**Finding the biaxial strain in the (111) plane that gives Cr3Si (Pm-3n) the wanted density**

Calculations with LAK in VASP 6.6.1 were used to determine the biaxial strain in the (111) plane for which Cr3Si (Pm-3n) reaches a density of 6.940 g/cm³, within 0.020 g/cm³. Calculations are available only at -3.6, -2.4, -1.2 and 0 %, so the answer is limited to these settings.

We started at 0 %, which gives 6.626 g/cm³. Given that stretching a crystal usually lowers its density, a value that is too low points toward -2.4 %, and the run there gave 6.839 g/cm³. A straight line through the last two runs reaches the target at about -3.5 %. The nearest available setting is -3.6 %, which gives 6.947 g/cm³. That is close enough to the target, 6.940 g/cm³, and the search stops here after three runs.